Let's find which pressure brings the lattice parameter a of Al3Ga3Sb2N4 (P3m1) to 3.118 Å, within 0.003 Å. The calculations use rev-vdW-DF2 in VASP 6.6.1. The set of possible runs is limited to 0, 2, 4 and 8 GPa.

We start at 0 GPa and get 3.136 Å.

The current value is too high. It is known that pressure usually shortens the lattice parameters. Following that, the next setting is 2 GPa, with a result of 3.123 Å.

We're closer but still short of the target, so we go on to 4 GPa. That gives 3.108 Å.

Here we run out of settings. The target, 3.118 Å, falls between the results for 2 GPa and 4 GPa, which sit next to each other in the list, yet both miss the tolerance. The nearest is 2 GPa with 3.123 Å, and a linear estimate between them puts the target at roughly 2.7 GPa.